This section determines the biaxial strain in the (0001) plane at which Zn3SeS2 (P3m1) has a band gap of 1.31 eV, to within 0.01 eV, using optB88-vdW calculations in SIESTA. I could run the calculations only at the following settings: 0, +1.5, +3 and +4.5 %.

My first calculation was made at 0 % and gave 1.38 eV. Since the first result, taken at the outermost setting, was too high, only one direction was left to explore. The next run used +3 % and returned 1.31 eV. This falls within the tolerance, and the search was complete.